### Finding the pressure at which In2SbF (P-6m2) reaches a set volume per atom

This search looks for the pressure at which the volume per atom of In2SbF (P-6m2) equals 23.2 Å³ within 0.1 Å³. Each run is a rev-vdW-DF2 calculation in VASP. Runs are possible at 0, 1, 2 and 4 GPa, and at no settings outside this list.

Starting at 0 GPa, I get 24.8 Å³.

So far the result has been too high. Pressure lowers the volume per atom, which is why I chose 2 GPa for the next run. The result was 23.2 Å³. That is within the tolerance, so the search stops here.